The band gap of crystals of 5 elements: a screening study

We search 13 crystals of 5 elements for a crystal whose band gap is 5.632 eV to within 0.200 eV. Each candidate is calculated separately with PBEsol, using VASP.

The mean atomic mass of each candidate is already known and is listed below.

```
candidate       structure  mean atomic mass (u)
Zr4HfPd2WSi8           Cm                 72.80
ScAl2Ga2InN6           Cm                 36.44
Cd2Bi2S4IBr            Cm                 97.78
ZnInCdCuS4            I-4                 60.55
NaLaHfSnO6            I-4                 55.51
Al3GaIn2As3N3          Cm                 53.92
CaTiSnPbO6          F-43m                 50.98
MgAlInTe2S2            C2                 69.35
Y3AlGaIn3N8          C222                 51.25
Ba4ZrHf2TiO12      I4/mmm                 61.87
ZnCdHg4Te3Se3          Cm                133.32
Pt2Sn2Te2Se3S3         Pm                101.32
Ca2MgP2H4O10          P-1                 17.39
```

Earlier results for crystals of 5 elements show that those with a higher mean atomic mass mostly have a smaller band gap, and we use this to guide the choice.

Starting with ZnCdHg4Te3Se3, we obtain 0.000 eV. The result lies below the target, so we pick CaTiSnPbO6, whose mean atomic mass of 50.98 u is lower. Its result is 3.002 eV. Because the last result is too low, the next choice is Ca2MgP2H4O10, a crystal with a lower mean atomic mass (17.39 u). It gives 5.527 eV. This matches the target of 5.632 eV within the tolerance, so this crystal is the one we were looking for, found after three runs.